This memo reports a search among 15 point defects in crystals that contain aluminium for one with a substitution energy of 2.16 eV, to within 0.08 eV. Candidates are calculated one after another with PBEsol using VASP. Earlier calculations give the distance to the site's neighbours for every candidate, as listed below.

<table>
<tr><th>candidate</th><th>crystal structure</th><th>defect</th><th>mean distance to neighbours (Å)</th></tr>
<tr><td>Al3Cu2Ir</td><td>Cmmm</td><td>Cd-doped, cell of 24 atoms</td><td>2.81</td></tr>
<tr><td>Al3GaO6</td><td>R3</td><td>Pb-doped, cell of 40 atoms</td><td>2.26</td></tr>
<tr><td>InAlN2</td><td>P3m1</td><td>Mg-doped, cell of 36 atoms</td><td>2.13</td></tr>
<tr><td>Al5CuWMo</td><td>P4/mmm</td><td>Cr-doped, cell of 32 atoms</td><td>2.75</td></tr>
<tr><td>Al10WMo</td><td>P312</td><td>Zn-doped, cell of 48 atoms</td><td>2.76</td></tr>
<tr><td>Al2SbP</td><td>P-4m2</td><td>Ge-doped, cell of 32 atoms</td><td>2.44</td></tr>
<tr><td>TiTaAl6</td><td>P4/mmm</td><td>Sn-doped, cell of 32 atoms</td><td>2.88</td></tr>
<tr><td>Al2PN</td><td>P3m1</td><td>Ga-doped, −0.5% biaxial strain in the (0001) plane, cell of 36 atoms</td><td>2.12</td></tr>
<tr><td>Al2CdSO3</td><td>R-3m</td><td>Ag-doped, cell of 28 atoms</td><td>2.22</td></tr>
<tr><td>Al2In2Sb3As</td><td>Pmm2</td><td>Ti-doped, cell of 32 atoms</td><td>2.61</td></tr>
<tr><td>GaAl3As4</td><td>P-43m</td><td>In-doped, cell of 32 atoms</td><td>2.61</td></tr>
<tr><td>Al2AsP</td><td>R3m</td><td>Sn-doped, cell of 28 atoms</td><td>2.59</td></tr>
<tr><td>Al4B3As6N</td><td>Cm</td><td>Si-doped, cell of 42 atoms</td><td>2.41</td></tr>
<tr><td>AlGa3Sb2As2</td><td>P-4m2</td><td>Be-doped, cell of 32 atoms</td><td>2.42</td></tr>
<tr><td>NbAlNi2</td><td>Heusler</td><td>Mo-doped, cell of 32 atoms</td><td>2.55</td></tr>
</table>

Among point defects in crystals that contain aluminium, a larger distance to the site's neighbours has mostly gone with a lower substitution energy in earlier results, and the search uses this as a guide.

Starting with Zn-doped Al10WMo gives a substitution energy of 0.37 eV. Too low. Moving to a smaller distance to the site's neighbours, the next candidate is Mo-doped NbAlNi2 (2.55 Å), which gives 0.97 eV. Drawing a straight line through the last two points places the target near a distance to the site's neighbours of 2.13 Å. Mg-doped InAlN2 (2.13 Å) is nearest among those left and gives 2.21 eV. Since this crystal fits, the search stops after three runs.